# Crystals that contain copper with a chosen density of states near the Fermi level

Target: a density of states near the Fermi level of 0.33 states/eV per atom, within 0.02 states/eV per atom. Candidates: 13 crystals that contain copper. Method: WC in Elk, one calculation at a time. A relaxation with PBEsol preceded these calculations.

Candidates and their known mean atomic mass:

| candidate | mean atomic mass (u) |
|---|---|
| AlNiCuPt (P4mm) | 86.08 |
| AlCuAg (half-Heusler) | 66.13 |
| CuAgRu (P3m1) | 90.83 |
| AlCu (NiAs type) | 45.26 |
| SrCu5 (P6/mmm) | 67.56 |
| Ta2CoCuSn2 (P3m1) | 120.30 |
| GaCuSn (I4mm) | 83.99 |
| TiTaCu2 (Pmmm) | 88.98 |
| CaCu5 (P6/mmm) | 59.63 |
| Cu2AsBr (P3m1) | 70.48 |
| AlCu (P4/mmm) | 45.26 |
| InCu (CsCl type) | 89.18 |
| AlCuAu (half-Heusler) | 95.83 |

Earlier data on crystals that contain copper help here. Those with a higher mean atomic mass tend to have a higher density of states near the Fermi level. So the mean atomic mass points to the next candidate. Start with AlCuAu. Result: 0.36 states/eV per atom. The last result is too high. So a crystal with a lower mean atomic mass is next: CuAgRu, with 90.83 u. It gives 0.95 states/eV per atom. With CuAgRu the result got worse, not better. So the mean atomic mass is not the whole story. The search continues. Since the result is too high, the next candidate has a lower mean atomic mass. This is AlCu (NiAs type), with 45.26 u. Its result: 0.32 states/eV per atom. This is the crystal that was sought.